At which strain along [001] under uniaxial stress does the effective hole mass of La2LuAlO6 (C2/m) come to 1.379 mₑ, within 0.004 mₑ? This is determined here by calculations with TPSS, carried out in VASP 6.6.1. Before these calculations, all structures were relaxed with r2SCAN. Runs can be performed at -1.6, -0.8, 0, +0.8 and +1.6 %, and at no settings in between.

A first calculation at 0 % returns 1.327 mₑ. To learn which way the value moves, a second run is made at +1.6 %, since the result so far is too low. This run gives 1.298 mₑ. Since the change was in the wrong direction, the next calculation goes to the other side, to -0.8 %, and gives 1.351 mₑ. According to a straight line through the previous two runs, the target lies at about -2.07 %. At -1.6 %, the setting closest to this, the calculation gives 1.381 mₑ. The result lies within the tolerance, and the search is complete after four runs.